## Which pressure brings TiWO5 (I4mm) to the set mean nearest-neighbour distance

Goal: find the pressure at which the mean nearest-neighbour distance of TiWO5 (I4mm) reaches 1.815 Å, within 0.002 Å. Calculations with PBE in the unnamed code answer this. Possible settings: 0, 3, 6, 9 and 12 GPa only.

Run one is at 0 GPa and gives 1.856 Å.

Pressure usually brings the atoms closer together. With the current value too high, that points to 3 GPa, which gives 1.844 Å.

A linear estimate from the last two runs points to about 10.3 GPa. The closest available setting, 9 GPa, gives 1.825 Å.

Drawing a straight line through the last two results puts the target near 12.2 GPa. Next run at 12 GPa, the nearest available, gives 1.816 Å.

The search ends with this run, as the result lies within the tolerance.